At which number of layers does the minimum direct gap of HfSeS (P3m1) come to 1.601 eV, within 0.005 eV? This was determined from PBE+D3(BJ) calculations in GPAW 26.7.0. Only the settings 1, 2, 3 and 5 layers are accessible in the present set of runs.

A first calculation at 2 layers results in 1.559 eV.

To establish a direction after this too-low value, we calculated at 1 layer, obtaining 1.600 eV. This lies within the tolerance, and the search for 1.601 eV ended after two runs.